The aim is to find the strain along [0001] under uniaxial stress at which AlIn3AsP3 (P3m1) has a band gap of 1.24 eV, within 0.01 eV. The band gap is calculated with HSE06 in VASP. The crystal structures were relaxed beforehand with r2SCAN. Calculations are available only at -0.75, 0, +0.75 and +1.5 %.

The search begins at 0 %, with a result of 1.41 eV.

The result is too high. With only one point the direction is unknown, so the next run is at +1.5 %, giving 1.25 eV.

This meets the target of 1.24 eV within the tolerance, and no further runs are needed.